Using PBE+D3(BJ) in VASP, we calculate the work function of candidates from a set of 14 single layers, one at a time, until one lies within 0.070 eV of 4.446 eV. For each candidate, the mean nearest-neighbour distance is known from previous calculations:

| candidate | mean nearest-neighbour distance (Å) |
|---|---|
| Ta2PdS6 | 2.4054 |
| ZrMo2S6 | 2.4266 |
| NdIO | 2.6860 |
| TaSbSe4 | 2.6284 |
| VSbSe4 | 2.5448 |
| TiTaTe2S2 | 2.5505 |
| IrTe2 | 2.6621 |
| HfTiTe2Se2 | 2.6632 |
| Pt3Te2 | 2.6452 |
| TaVTe4 | 2.7292 |
| LaCeTeI2 | 3.1685 |
| ZrTeSe | 2.7552 |
| La2PI2 | 3.0762 |
| NbMoSe4 | 2.5546 |

The choice is guided by what earlier results show for single layers: where the mean nearest-neighbour distance is larger, the work function is mostly smaller.

Our first candidate, NbMoSe4, gives a work function of 5.447 eV.

Since the result is too high, the next candidate should have a larger mean nearest-neighbour distance. We take TaVTe4 (2.7292 Å) and get 4.466 eV.

This is the one we were looking for, found after two runs.